Target: electron affinity of MoO3 (single layer) equal to 6.751 eV, tolerance 0.020 eV. Variable: biaxial strain in its plane. Method: PBEsol. Program: Quantum ESPRESSO 7.5. Runs are available only at the following settings: -1.2, 0, +1.2 and +2.4 %.

Run 1, at 0 %: 6.816 eV.
Result too high. To establish the direction, the next run is at +1.2 %: 6.700 eV.
0 % and +1.2 % are neighbouring settings, and the target of 6.751 eV lies between their results. Neither result is within the tolerance. The closer one is obtained with +1.2 %: 6.700 eV. Linear interpolation between the two results reaches the target at about +0.7 %.